The density of PdS (NiAs type) depends on the biaxial strain in the (0001) plane. The setting at which it reaches 7.379 g/cm³, within 0.010 g/cm³, is located here by calculations with LDA in Quantum ESPRESSO. Only the settings -2, -1, 0, +1 and +2 % are accessible to calculation.

At 0 %, the starting point, the result is 7.450 g/cm³. At this stage the result is too high. It is known that stretching a crystal usually lowers its density, and the search therefore moves to +2 %, where the value is 7.308 g/cm³. A straight line through the last two runs reaches the target at about +1.0 %. The nearest available setting is +1 %, which gives 7.381 g/cm³. The deviation from the target is within the tolerance, and the search ends here.